**Finding the biaxial strain in the (100) plane at which TiAl2Ni (Pmc2_1) reaches a set volume per atom**

Problem: at which biaxial strain in the (100) plane does the volume per atom of TiAl2Ni (Pmc2_1) reach 14.658 Å³, within 0.030 Å³? Calculations with PBE in the unnamed code answer this. At settings other than 0, +1, +2 and +3 %, no runs are possible.

Run one is made at 0 % and gives 14.495 Å³.

So far the result is too low, and stretching a crystal usually gives it more volume. This points to +2 % as the next setting. It gives 14.853 Å³.

The straight line through the last two points meets the target near +0.9 %. Next, then, is +1 %, with 14.671 Å³.

Since this lies within the tolerance of the target value, no further runs are needed.